The goal here is to find the biaxial strain in the (100) plane at which FeSe2 (Pnnm) has a band gap of 0.384 eV, within 0.010 eV. We answer this with PBEsol, using VASP. Calculations are available at -2.4, -1.2, 0, +1.2 and +2.4 % and at no other settings.

We start at +2.4 %. This gives 0.426 eV.

The first run used a setting at one end of the range, and its value came out too high. Only settings on one side remain, so the next run uses +1.2 %. It gives 0.384 eV.

That is close enough to 0.384 eV, and no further runs are needed.